**SnGeSiC (Cm): finding the strain along [001] under uniaxial stress that gives the wanted volume per atom**

The task is to find the strain along [001] under uniaxial stress that brings the volume per atom of SnGeSiC (Cm) to 18.880 Å³, within 0.009 Å³. Calculations with PBE in VASP answer it. At present the workflow accepts just the settings 0, +0.5, +1 and +1.5 %.

We begin with a run at 0 %, which gives 18.824 Å³. The last run leaves the value too low. It is known that stretching a crystal usually gives it more volume. Accordingly, the next run takes +0.5 %, giving 18.880 Å³. This falls within the tolerance, which completes the search in two runs.